Target: a mean nearest-neighbour distance of 1.921 Å for Li2O (antifluorite), within 0.003 Å. Parameter: pressure. Method: PBEsol in VASP 6.6.1. Permitted settings for the runs: 0, 2.5, 5 and 10 GPa.

Run 1 at 0 GPa gives 1.986 Å.

Given that the present value is too high and that pressure usually brings the atoms closer together, the appropriate next setting is 5 GPa. It gives 1.951 Å.

A straight line through the last two runs reaches the target at about 9.3 GPa. The nearest available setting is 10 GPa, which gives 1.922 Å.

The deviation from the target is within the tolerance, which ends the search.